Candidates among crystals of space group I-42m that contain phosphorus for a required mean nearest-neighbour distance

A mean nearest-neighbour distance of 2.06 Å, to within 0.02 Å, is sought among 9 crystals of space group I-42m that contain phosphorus. One candidate at a time is calculated with PBEsol in VASP 6.6.1. The candidates are listed below together with their known mean atomic mass.

```
candidate,mean atomic mass (u)
B4Sb2AsP,49.08
Ga4Sb2AsP,78.54
In4AsP3,78.39
In4SbAs2P,95.23
Al4Ga4Sb6PN,72.65
Al4SbAs2P,51.31
NiSn3P4,67.34
NiP4C3,27.33
Ga4SbAs2P,72.68
```

Among crystals of space group I-42m that contain phosphorus, those with a higher mean atomic mass have mostly been found to have a larger mean nearest-neighbour distance as well. The choice is guided accordingly. The first crystal calculated is Al4Ga4Sb6PN, with a mean nearest-neighbour distance of 2.45 Å. The value exceeds the target. Next, B4Sb2AsP is chosen for its lower mean atomic mass (49.08 u), and 2.07 Å is obtained. The target, 2.06 Å, is met by this crystal, which is therefore the one sought.